Tuning the minimum direct gap of YScSi2O7 (C2) by biaxial strain in the (001) plane

At which biaxial strain in the (001) plane does the minimum direct gap of YScSi2O7 (C2) reach 4.603 eV, within 0.010 eV? This is determined by calculations with PBE in VASP. The available settings are limited to -2, -1, 0, +1 and +2 %.

The first run is made at 0 %. Result: 4.820 eV. Too high, but one run does not show which way to go. At −2 %, 4.873 eV is obtained. The last step went the wrong way, so +1 %, on the other side, is tried next. It gives 4.719 eV. Not far enough yet. The next run is at +2 %: 4.601 eV. The result lies within the tolerance of the target, so the search was ended after four runs.